## Reaching a target strain normal to the plane in TiGeSnC (Pmm2) by adjusting the biaxial strain in the (001) plane

We want to find the biaxial strain in the (001) plane at which TiGeSnC (Pmm2) has a strain normal to the plane of -0.953 %, give or take 0.090 %. To find it, we run PBE calculations in VASP. The available settings are limited to -1, -0.5, +0.5 and +1 %.

We start at -0.5 % and get 0.451 %. Our current value is too high, and a crystal that is stretched in a plane usually gets thinner across it. The search therefore moves to +0.5 %, which gives -0.459 %. A straight line through the last two runs reaches the target at about +1.04 %. The nearest setting available is +1 %, which gives -0.918 %. The result is close enough to the target, so we are done after three runs.